### Finding the share of S replaced by Se that sets the lattice parameter a of HgS (zinc blende)

This search looks for the share of S replaced by Se at which HgS (zinc blende) has a lattice parameter a of 6.28 Å, within 0.01 Å. Each run uses SevenNet-0 in SevenNet. Runs are available only at 0, 25, 50, 75 and 100 %.

The first setting is 75 %. It gives 6.21 Å. This lies below the target. A single run cannot show the trend, so the next run is at 25 %. The result is 6.07 Å. The value moved away from the target. So the next run is at 100 %, in the other direction. It gives 6.27 Å. No further runs are needed. The tolerance is met.